This section searches 13 crystals of space group Cmmm for a density of 4.8 g/cm³ within 0.3 g/cm³, calculating one candidate after another with PBE in the unnamed plane-wave code. The following table gives the known mean atomic mass of all candidates.

```
candidate,mean atomic mass (u)
VWO4,49.80
AlCuF4,27.75
Fe3Co2Ni,57.35
TaMn,117.94
ZrTi2O,50.74
VWSe4,91.78
RbKFe4As4,64.76
WMo2O9,43.31
FeNiCl4,42.72
Fe7Co5Pt2,76.84
Ba3Ti2SnO9,51.36
VWS4,60.50
TiVO4,27.13
```

The choice is guided by earlier results for crystals of space group Cmmm, in which a higher mean atomic mass was mostly accompanied by a higher density. Run 1: TaMn, 13.3 g/cm³. The result exceeds the target. The next candidate has a lower mean atomic mass: FeNiCl4 (42.72 u), giving 3.5 g/cm³. A straight line through the last two results puts the target at a mean atomic mass of about 52.70 u. Of the crystals left, Ba3Ti2SnO9 comes nearest, with 51.36 u, and gives 6.3 g/cm³. From a straight line through the two latest results, the mean atomic mass sought is about 46.73 u, so VWO4, whose mean atomic mass of 49.80 u is nearest among those remaining, is calculated next. It gives 7.7 g/cm³. The result for VWO4 runs counter to the expected trend and moves away from the target, which shows that more than the mean atomic mass is involved. Further candidates are calculated. Since the value lies above the target, WMo2O9 is chosen for its lower mean atomic mass of 43.31 u. It yields 4.7 g/cm³. The tolerance is met, and this crystal is the one looked for. The search took five runs.